Locating a prescribed volume per atom within crystals that contain sodium

The task is to find a crystal with a volume per atom of 24.3 Å³, within 0.6 Å³, among 13 crystals that contain sodium. Each candidate is calculated separately with SevenNet-l3i5+D3(BJ) in SevenNet. The following table gives the known mean atomic mass of each candidate.

| candidate | structure | mean atomic mass (u) |
|---|---|---|
| Na3Li3CdBr8 | C2/m | 56.1 |
| NaMgBO3 | C2/c | 17.7 |
| NaNbO3 | R3c | 32.8 |
| NaTa3Zn2O10 | P4/mmm | 53.5 |
| Na3V6N11 | P4bm | 26.4 |
| Na3LiS4 | P-3m1 | 25.5 |
| NaSbSe2 | R-3m | 75.7 |
| Na2HF | P4/mmm | 16.5 |
| Na3SbTe4 | I-43m | 87.6 |
| NaLaSn2O6 | I-42m | 49.5 |
| Na2InH4BrO4 | P4/nmm | 25.7 |
| Na2MgPb | P6_3/mmc | 69.4 |
| NaCaBO3 | C2/c | 20.3 |

Among crystals that contain sodium, a higher mean atomic mass has mostly gone with a larger volume per atom in earlier results. The search uses this to choose among the candidates. The first candidate is Na2MgPb. Its volume per atom comes out as 27.6 Å³. The next candidate, Na3Li3CdBr8, has a lower mean atomic mass of 56.1 u, since the last result was too high. It gives 24.4 Å³. The result falls within the tolerance around the target. This crystal is therefore the one looked for, found after two runs.